Goal: find, among 13 crystals of space group Fd-3m, one with a maximum zone-centre phonon frequency without LO shift of 949.02 cm⁻¹ (±30.00 cm⁻¹). Each candidate is calculated in turn with MACE-MPA-0 in MACE. Each candidate's bulk modulus, from earlier calculations:

```
candidate,bulk modulus (GPa)
RbOs2S6,62.18
Lu2Si2O7,224.03
Lu2Zr2O7,166.02
Sc2Ti2O7,191.87
CdNiO2,173.55
Si3Sb4,48.56
SnS2,41.61
AuO2,98.86
Si3N4,328.17
Ta2Zn2O7,139.47
Co3Te4,90.42
In3Te4,39.39
CsSe2O6,99.68
```

The choice uses a trend from earlier results for crystals of space group Fd-3m: where the bulk modulus is higher, the maximum zone-centre phonon frequency without LO shift is mostly higher too. I started with CsSe2O6. Its maximum zone-centre phonon frequency without LO shift comes out as 480.60 cm⁻¹. As the value fell short of the target, Lu2Si2O7, whose bulk modulus is higher at 224.03 GPa, was calculated next and gave 794.18 cm⁻¹. Fell short. Next, Si3N4, whose bulk modulus is higher at 328.17 GPa, gives 939.48 cm⁻¹. This crystal fits, so the search stops.